# Which of the films that contain tellurium has the desired electron affinity?

The task is to find, among 9 films that contain tellurium, one whose electron affinity equals 3.8 eV to within 0.1 eV. Candidates are calculated one after another with r2SCAN+D3(BJ), using the unnamed plane-wave code.

Earlier calculations provide the band gap of each candidate, as listed below.

| candidate | crystal structure | film | band gap (eV) |
|---|---|---|---|
| GaHgSbTe(11-20) | R3m | 11.1 Å | 0.889 |
| MgHgTe2(110) | I-42d | 11.4 Å | 1.760 |
| Zn2BeTeSe2(11-20) | P3m1 | 9.9 Å | 2.485 |
| Zn4CdTe4Se(100) | Imm2 | 4.3 Å | 2.706 |
| MgZn2Te3(100) | Imm2 | 10.9 Å | 2.393 |
| Sr5TeSe4(001) | I4/m | 12.6 Å | 2.581 |
| MgZnHgTe3(100) | Imm2 | 11.2 Å | 1.566 |
| Ag2GeTeS2(010) | Imm2 | 11.9 Å | 0.547 |
| Zn5Be15Te2S18(11-20) | – | 9 Å, Te at the surface | 2.871 |

Previous results for films that contain tellurium reveal that the band gap and the electron affinity tend to move in opposite directions, those with a larger band gap mostly having a smaller electron affinity. This helps to narrow the search. The first calculation, for MgZn2Te3(100), yields 3.2 eV. With the value below the target, MgHgTe2(110) is chosen for its smaller band gap of 1.760 eV. Its result is 3.8 eV. The result identifies this crystal as the one sought, which concludes the search.